The question here is which biaxial strain in the (0001) plane brings the in-plane stress of LaYAl2O6 (R32) to 8.52 GPa, with a tolerance of 0.90 GPa. The runs were done with PBEsol in GPAW. Only the settings -2, -1, +1 and +2 % are available for runs.

Starting at +1 %, we get 4.50 GPa. Because more stretching needs more tensile stress, a value that is too low calls for +2 % next. This run gives 8.71 GPa. That is within the tolerance, which ends the search after two runs. By interpolation, the setting for exactly 8.52 GPa is about +1.95 %.